# Searching crystals of space group C2/m for a crystal with a given Young's modulus

We search 13 crystals of space group C2/m for one with a Young's modulus of 261 GPa, within 10 GPa, and calculate the Young's modulus with PET-OMAD-S in UPET for one candidate at a time. Earlier calculations provide the volume per atom of each candidate, listed below.

| candidate | volume per atom (Å³) |
|---|---|
| NbMoSi4 | 13.8 |
| Pb7SeS6 | 26.1 |
| Ge3SnSe4 | 22.6 |
| Zr3CN2 | 12.1 |
| K3La2YTe6 | 36.6 |
| Hf6C5 | 13.4 |
| CdCuS2 | 18.6 |
| NaTlSb2Se4 | 26.5 |
| CaMgC2N4 | 12.5 |
| GeSn4PbSe6 | 25.9 |
| MoP2 | 14.3 |
| Ge8TeSe7 | 22.0 |
| GeSn2Te4 | 29.7 |

The choice follows a trend from earlier results for crystals of space group C2/m: where the volume per atom is larger, the Young's modulus is mostly lower. First we calculate Pb7SeS6 and obtain 64 GPa. Too low. We therefore turn to MoP2, whose volume per atom is smaller at 14.3 Å³, and obtain 265 GPa. This crystal is the one the search looks for, so it ends here.